## Selecting from crystals that contain silicon by target minimum direct gap

This brief searches 16 crystals that contain silicon for a minimum direct gap of 4.8 eV within 0.2 eV. Candidates are calculated one by one with MS2 in VASP 6.6.1.

The candidates are listed below with their mean atomic mass, which is already known.

```
candidate  structure  mean atomic mass (u)
SiGe7           Pmm2                  67.1
HfTiSi2O8      I-4m2                  34.2
Si7GeSn2        Imm2                  50.7
SiGe            R-3m                  50.4
Zr3Si5C8         P-4                  31.9
Si2GeO6           C2                  25.0
Cs2PtSi2       P-3m1                 103.4
SiO2          P6_222                  20.0
Hf2SiSnO8         P2                  52.6
Zr2HfSiO8       C2/m                  43.1
SiGe7           Cmm2                  67.1
MgSiO3          Imm2                  20.1
Si3N4          I-43d                  20.0
Si3Ge         Pmc2_1                  39.2
ZnSiN2           R3m                  30.4
SiGe3O8         Immm                  31.2
```

Earlier results for crystals that contain silicon show that those with a higher mean atomic mass mostly have a smaller minimum direct gap, which guides the choice.

The search starts with SiGe3O8, which gives 2.5 eV. That is too low. The next candidate has a lower mean atomic mass: Si3N4 (20.0 u), which gives 4.7 eV. The result is close enough to the target, and the search among crystals stops here.